# Finding the biaxial strain in the (0001) plane that gives Co5Cu (P-6m2) a chosen in-plane stress

For Co5Cu (P-6m2), the in-plane stress depends on the biaxial strain in the (0001) plane. The search seeks an in-plane stress of 12.460 GPa, within 1.000 GPa. The calculations use SevenNet 0.13.0 with SevenNet-0. Calculations are available only at -3, -1.5, +1.5 and +3 %.

The first run is made at +1.5 %. The result is 6.215 GPa. So far the value was too low. The search moved to +3 % because more stretching needs more tensile stress. This run gave 12.058 GPa. This is within the tolerance, and the search ended.